Calculations with PET-OMat-S in UPET were made, one candidate at a time, to find which of 10 crystals of space group Pmma reached a mean nearest-neighbour distance of 2.6074 Å, within 0.0100 Å.

Each candidate's mean atomic mass was available in advance and is shown in the table below.

| candidate | mean atomic mass (u) |
|---|---|
| HfIrSi2 | 107 |
| Ni3AuSn4 | 106 |
| Ni3PdSiGe | 64 |
| MnFe2Ni3 | 57 |
| HfWO5 | 63 |
| Al2CoNi | 43 |
| NiW | 121 |
| ZrTiGe2 | 71 |
| TiPt | 121 |
| Fe2CoPd | 69 |

Previous results for crystals of space group Pmma indicated that the mean atomic mass and the mean nearest-neighbour distance mostly rose together, with a higher mean atomic mass usually meaning a larger mean nearest-neighbour distance. This informed the selection.

The search began with HfWO5, which gave 1.9390 Å. This was too low, so a crystal with a higher mean atomic mass was tried next: NiW, with a mean atomic mass of 121 u. It gave 2.6102 Å. The search therefore ended with this crystal, which came within the tolerance of the target.